The task is to find the biaxial strain in the (0001) plane that brings the density of SiC (R3m) to 3.127 g/cm³, within 0.009 g/cm³. Each run is a calculation with PBEsol in the unnamed plane-wave code. The allowed settings are -1.6, -0.8, 0, +0.8 and +1.6 %, and no others.

The first run is at 0 %. It gives 3.221 g/cm³. The value so far is too high. We know that stretching a crystal usually lowers its density. This tells us which side to search. The next setting is +1.6 %, and it gives 3.131 g/cm³. The value matches the target within the tolerance. The search is complete after two runs.